### Choosing the strain along [110] under uniaxial stress to tune the maximum zone-centre phonon frequency without LO shift of MgO (rock salt)

Using VASP 6.6.1 and PBEsol, we sought the strain along [110] under uniaxial stress at which the maximum zone-centre phonon frequency without LO shift of MgO (rock salt) comes to 394.2 cm⁻¹, with a tolerance of 2.0 cm⁻¹. We can run at -2.25, -1.5, -0.75 and 0 % and at no other setting.

The first run, at −0.75 %, gives 404.2 cm⁻¹. The value is too high. With only one point, the direction is unclear, so we try −2.25 %, which gives 426.9 cm⁻¹. A straight line through the last two runs reaches the target near −0.09 %. The nearest available setting, 0 %, gives 393.2 cm⁻¹. This lies close enough to the target of 394.2 cm⁻¹, and the search is complete after three runs.